The pressure required for LaScO3 (P3m1) to have a band gap of 4.00 eV, within a tolerance of 0.01 eV, is found through a series of r2SCAN calculations in GPAW. Calculations are available only at the settings 0, 1.5, 3 and 4.5 GPa.

At 0 GPa, the initial run gives 3.97 eV. The value from the first run, made at the end of the available range, is too low. The search accordingly moves to the settings that remain on one side, beginning with 3 GPa, which gives 4.03 eV. A straight line through the last two runs reaches the target at about 1.5 GPa. The nearest available setting is 1.5 GPa, which gives 4.00 eV. The target of 4.00 eV is thereby met within the tolerance, and the search ends after three runs.